Using PBEsol in VASP 6.6.1, we look for the biaxial strain in the (001) plane at which SiSnSe4 (C2) has a density of 4.158 g/cm³, give or take 0.004 g/cm³. Runs are limited to -0.5, 0, +0.5 and +1 %, and no other setting can be chosen.

Our first setting is 0 %. The result is 4.188 g/cm³. The next run uses +1 %. It was chosen because the value so far is too high and because stretching a crystal usually lowers its density. The result is 4.130 g/cm³.

A straight line through the last two runs reaches the target at about +0.52 %. The nearest setting available is +0.5 %, which gives 4.159 g/cm³. Since this is close enough to 4.158 g/cm³, within the tolerance, no further runs are needed. The search took three runs in total.